Which of the 16 crystals of space group Pmn2_1 has a transverse speed of sound of 1.692 km/s, within 0.080 km/s? We calculate the transverse speed of sound of one candidate after another with SevenNet-l3i5 in SevenNet 0.13.0.

The following list gives the known mean atomic mass for all candidates.

```
candidate	mean atomic mass (u)
InNi2Bi	110.3
LaAlNiSb	86.6
LuTaO4	70.0
TiSiO4	23.3
BaSrZr2O6	50.3
ZrNbO4	41.4
Mg2GaAgS4	44.3
TiMoSi2	50.0
Zn2GaAgS4	54.6
Ti2Ni2SiGe	52.3
SrIr2PbO6	77.5
Li2ZnSiS4	29.4
Si2Ge3Sn	65.5
TiWO5	44.5
BaCaH4	30.2
Cu2HgSiTe4	108.3
```

Within crystals of space group Pmn2_1, those with a higher mean atomic mass have in earlier results mostly shown a lower transverse speed of sound, so the mean atomic mass serves as a guide when choosing among the candidates.

1. Beginning with LuTaO4, we find a transverse speed of sound of 2.004 km/s.
2. Since the result is above the target, we turn to a crystal with a higher mean atomic mass, namely SrIr2PbO6 (77.5 u). It gives 2.296 km/s.
3. This goes against the rule of thumb, since SrIr2PbO6 lands further from the target. Other things than the mean atomic mass matter too, and the search carries on. Since the result is above the target, we turn to a crystal with a higher mean atomic mass, namely LaAlNiSb (86.6 u). It gives 2.062 km/s.
4. The linear estimate from the last two results is a mean atomic mass of roughly 101.0 u. Among those left, Cu2HgSiTe4, at 108.3 u, is nearest, and its calculation gives 1.649 km/s.

We have therefore found the crystal in question and can stop here.